# Matching a target elastic constant C11 within a set of crystals of two elements

Among 11 crystals of two elements, the goal is an elastic constant C11 of 209 GPa, within 6 GPa. Candidates are calculated individually with SevenNet-0 using SevenNet.

From earlier calculations, the mean nearest-neighbour distance of each candidate is already known:

```
candidate    structure  mean nearest-neighbour distance (Å)
CoSi2         fluorite                                 2.32
SiGe       zinc blende                                 2.42
Fe3Sn            Fm-3m                                 2.61
Y2O3              R-3c                                 2.25
BeS           wurtzite                                 2.11
Fe3Pd       Cu3Au type                                 2.64
SnO2            rutile                                 2.09
SiGe              P3m1                                 2.41
Hf8C5             R-3m                                 2.27
Th2Al           I4/mcm                                 3.10
Ba4Sb3           I-43d                                 3.50
```

Among crystals of two elements, the earlier results show a trend: a larger mean nearest-neighbour distance mostly comes with a lower elastic constant C11. This tells us where to look.

I started with Th2Al, whose elastic constant C11 comes out as 96 GPa.

This is too low. Going to a smaller mean nearest-neighbour distance leads to SiGe (zinc blende), at 2.42 Å, which gives 114 GPa.

That falls short, so the next candidate is BeS, with a smaller mean nearest-neighbour distance of 2.11 Å. Its result is 173 GPa.

That is too low, so the next candidate should have a smaller mean nearest-neighbour distance: SnO2, with 2.09 Å. It gives 207 GPa.

With this result the crystal counts as a match for 209 GPa, and no further candidates need to be checked.